## Matching a target electronic permittivity among crystals that contain fluorine

Using PBEsol in VASP, we calculate the electronic permittivity of 11 crystals that contain fluorine one after another until one reaches 3.158 within 0.100. The table below lists the minimum direct gap of each candidate from earlier calculations.

\begin{tabular}{lr}
\hline
candidate & minimum direct gap (eV) \\
\hline
BaF2 (P-62m) & 6.350 \\
KBe2BO3F2 (R-3c) & 6.157 \\
CaAgTeF (P4/nmm) & 1.337 \\
Ag3Cl2F (I4/mmm) & 1.975 \\
Ag2SiF6 (Fm-3m) & 2.527 \\
Cd2HgF6 (P-3m1) & 1.782 \\
K2PdF4 (P4/mmm) & 1.428 \\
Cs2SiF6 (Fm-3m) & 7.233 \\
BaClF (P4/nmm) & 5.225 \\
AlF3 (ReO3 type) & 8.415 \\
NaMgF3 (Cmcm) & 6.725 \\
\hline
\end{tabular}

Earlier results for crystals that contain fluorine show that those with a larger minimum direct gap mostly have a lower electronic permittivity, and this trend guides the choice among the candidates.

Starting with BaF2, we find an electronic permittivity of 2.646. Being below the target, this points to a crystal with a smaller minimum direct gap, and KBe2BO3F2, at 6.157 eV, yields 2.221. Contrary to the rule of thumb, KBe2BO3F2 lands further from the target, which shows that minimum direct gap is not all that counts. The search goes on. Being below the target, this points to a crystal with a smaller minimum direct gap, and BaClF, at 5.225 eV, yields 3.072. This crystal is the one sought, and the search ends.